There are 14 crystals of space group P3m1 to choose from. We want one whose density is 4.811 g/cm³, within 0.200 g/cm³, and we calculate one candidate at a time with PBEsol in VASP. The mean atomic mass of every candidate is known beforehand and is shown below.

<table>
<tr><th>candidate</th><th>mean atomic mass (u)</th></tr>
<tr><td>Zn6TeS5</td><td>56.68</td></tr>
<tr><td>Zn2GeO3</td><td>41.90</td></tr>
<tr><td>TiSn3O8</td><td>44.33</td></tr>
<tr><td>AlB2PN2</td><td>17.93</td></tr>
<tr><td>HfTiVN3</td><td>53.22</td></tr>
<tr><td>GePb2Te2S</td><td>129.05</td></tr>
<tr><td>Zn3Cd2HgS6</td><td>67.83</td></tr>
<tr><td>In2AgAuPd2</td><td>124.55</td></tr>
<tr><td>Mg3Zn4CdO8</td><td>35.93</td></tr>
<tr><td>GaInAs2</td><td>83.60</td></tr>
<tr><td>TaMo3CN3</td><td>65.35</td></tr>
<tr><td>AlGa4B3As4N4</td><td>43.38</td></tr>
<tr><td>BaTiCO</td><td>53.30</td></tr>
<tr><td>HfNb5Ge3C3</td><td>74.75</td></tr>
</table>

Earlier results for crystals of space group P3m1 show that those with a higher mean atomic mass mostly have a higher density. We use this to guide the choice.

The first candidate is In2AgAuPd2, which gives 12.130 g/cm³. We are above the target, so the next crystal should have a lower mean atomic mass. Mg3Zn4CdO8 fits, with 35.93 u, and gives 4.833 g/cm³. This is within the tolerance of the target, so this crystal is the one we were looking for.